# Finding a match for a given density of states near the Fermi level in crystals of space group C2/m that contain platinum

This memo tracks a search over 8 crystals of space group C2/m that contain platinum. Target density of states near the Fermi level: 0.95 states/eV per atom, within 0.05 states/eV per atom. Runs use PBEsol in FLEUR MaX-R8.1, one crystal at a time. Known mean atomic mass for all candidates:

```
candidate  mean atomic mass (u)
Pd2Pt3                    159.6
Ni2PdPt                   104.7
Zr4ZnPt                   104.2
CoPt2Rh                   138.0
Cu3Pt                      96.4
FeCoPt                    103.3
Al2PtRh                    88.0
PdPt4                     177.3
```

Earlier results for crystals of space group C2/m that contain platinum show that a higher mean atomic mass mostly goes with a higher density of states near the Fermi level. This guides the choice.

1. Cu3Pt is calculated first and gives 0.37 states/eV per atom.
2. The value falls short. A crystal with a higher mean atomic mass should help. CoPt2Rh, at 138.0 u, gives 1.42 states/eV per atom.
3. Above target. Next candidate: Ni2PdPt, whose mean atomic mass is lower at 104.7 u. Result: 1.49 states/eV per atom.
4. The result for Ni2PdPt moved away from the target, against the rule of thumb. The mean atomic mass does not decide alone. The search continues. Since the value is above the target, a crystal with a lower mean atomic mass comes next. FeCoPt, whose mean atomic mass is 103.3 u, yields 0.94 states/eV per atom.

This is the crystal that was looked for. The search ends after four runs.